Calculations with r2SCAN in the unnamed code are carried out on 14 crystals that contain tin, one at a time, to find one with an effective hole mass of 0.48 mₑ, within 0.05 mₑ. Earlier calculations provide the band gap for every candidate, as summarised in the following table.

```
candidate    structure  band gap (eV)
WSnO5           Pmc2_1          1.789
SnSiO4          I4_1md          3.302
Zr4NiPd3Sn4      P-43m          0.415
ZrSnPb2O6         Pmm2          2.802
SiSn3C4          P-43m          1.999
SnPN3             Amm2          1.911
Mg2GeSnP4          I-4          1.878
Sr2HfSnO6        Fm-3m          4.862
Sn2Te5            C2/m          0.529
SrAl2SnO6        I-42m          1.495
ZnSnP2           I-42d          1.252
Zn2Sn2As3P          C2          0.533
BeAu2SnS4          I-4          0.336
ZrSn2Pb3O9        Pmm2          2.473
```

Previous calculations on crystals that contain tin show a tendency for the effective hole mass to be larger when the band gap is larger. This tendency informs the choice of the next candidate. The search begins with Mg2GeSnP4. Its effective hole mass is calculated to be 0.34 mₑ. The value lies below the target. The search therefore moves to SiSn3C4, whose band gap of 1.999 eV is larger, and obtains 0.49 mₑ. This crystal is therefore the one sought, and the search ends after two runs.